Finding the pressure that gives Sn2CO2 (I-4m2) a target density

At what pressure does Sn2CO2 (I-4m2) reach a density of 6.946 g/cm³, to within 0.020 g/cm³? Calculations with PBEsol in GPAW 26.7.0 can settle this. You can't pick an arbitrary value here. Runs are possible only at 0, 1.5, 3 and 6 GPa.

The run at 3 GPa is the starting point, and it yields 6.774 g/cm³. At this point the result is too low. The physics helps here: pressure raises the density. So 6 GPa is the sensible next step, and it returns 6.944 g/cm³. That is within the tolerance, so the search stops here.